Screening crystals that contain indium for a given maximum zone-centre phonon frequency without LO shift

Which of the 9 crystals that contain indium has a maximum zone-centre phonon frequency without LO shift within 20.0 cm⁻¹ of 694.4 cm⁻¹? I calculated the candidates in turn with PET-OMat-S, using UPET.

Earlier calculations provide the bulk modulus for every candidate, as shown in the following table.

```
candidate     structure  bulk modulus (GPa)
Y4InAgHg2          R-3m                58.8
YIn3C3         P6_3/mmc               105.7
AlGaIn2Sb3As         Cm                44.1
Sc7InN8            R-3m               192.4
In2BSb3            Imm2                48.5
Sc2AlInN4          P3m1               140.4
In2B2SbP3          Fmm2                72.1
YInN2                Pm               150.1
Al2InAs2P         I-4m2                64.4
```

The choice of the next candidate is guided by earlier results for crystals that contain indium, in which a higher bulk modulus mostly coincided with a higher maximum zone-centre phonon frequency without LO shift.

The first candidate is YIn3C3, with a calculated maximum zone-centre phonon frequency without LO shift of 550.4 cm⁻¹. That is too low, so the next candidate should have a higher bulk modulus: Sc2AlInN4, at 140.4 GPa. It gave 707.2 cm⁻¹. That matches the target of 694.4 cm⁻¹, so this crystal is the one looked for.